This search looks for the strain along [001] under uniaxial stress giving TiTaWSi6 (P2) a density of 7.62 g/cm³, with a tolerance of 0.02 g/cm³. Each run is an r2SCAN calculation in VASP. We can run at -3, -1.5, 0, +1.5 and +3 % and at no other settings.

The first run, at 0 %, gives 7.72 g/cm³. Current result too high. Physically, stretching a crystal usually lowers its density. That points towards +3 %, which returns 7.55 g/cm³. Drawing a straight line through the last two points puts the target near +1.8 %. We run the nearest available setting, +1.5 %, and get 7.63 g/cm³. Inside the tolerance, so no further runs are needed. Three runs in all.